This search looks for the biaxial strain in the (100) plane that brings the mean nearest-neighbour distance of Ti3VO8 (C2/m) to 1.967 Å (tolerance 0.001 Å). Calculations use MACE-MPA-0 in MACE. The available settings are limited to -1.5, -0.75, 0, +0.75 and +1.5 %, and the answer must be sought among these.

The first run, at +0.75 %, gives 1.964 Å. The value so far is too low. Since stretching a crystal usually moves its atoms apart, the next run uses +1.5 %, which gives 1.967 Å. This falls within the tolerance of the target, and the search ends after two runs.